Our target is a density of 7.451 g/cm³ for La2MgBiO6 (R-3), with a tolerance of 0.030 g/cm³. The quantity to vary is the pressure. Calculations are done with PET-MAD-S 1.6 in UPET 0.3.1. The allowed settings are 0, 4, 8 and 12 GPa, and no others.

At 12 GPa, the calculation gives 7.861 g/cm³. Physics helps here: pressure raises the density. The current value is too high. So we move to 4 GPa. Its result is 7.453 g/cm³. The tolerance is met. The search took two runs.